**The biaxial strain in the (0001) plane required for a given mean nearest-neighbour distance of Al2O3 (R-3c)**

The mean nearest-neighbour distance of Al2O3 (R-3c) depends on the biaxial strain in the (0001) plane. The setting at which it reaches 1.8816 Å, within 0.0010 Å, is located here by calculations with PET-OMat-S in UPET 0.3.1. The available settings are restricted to -0.75, 0, +0.75 and +1.5 %, and no intermediate values can be computed.

The first run, at +1.5 %, gives 1.8906 Å. At this stage the result is too high. It is known that stretching a crystal usually moves its atoms apart, and the search therefore moves to +0.75 %, where the value is 1.8819 Å. This value lies within the tolerance, so no further runs are needed.